### Setting the minimum direct gap of GeSn (Pmma) by thickness of a hydrogen-capped film with (100) faces

Using VASP 6.6.1 at the LDA level, we searched for the thickness of a hydrogen-capped film with (100) faces giving GeSn (Pmma) a minimum direct gap of 1.192 eV, within 0.060 eV. Relaxation of the structures had been done with PBEsol ahead of these runs. The settings open to us are limited to 4.3, 6.5, 8.6 and 10.8 Å.

We started at 10.8 Å, which gives 0.480 eV. Starting from an extreme setting gave a value below the target. That leaves only the settings on one side, and 6.5 Å comes next, at 1.160 eV. Close enough to 1.192 eV, so the search is complete.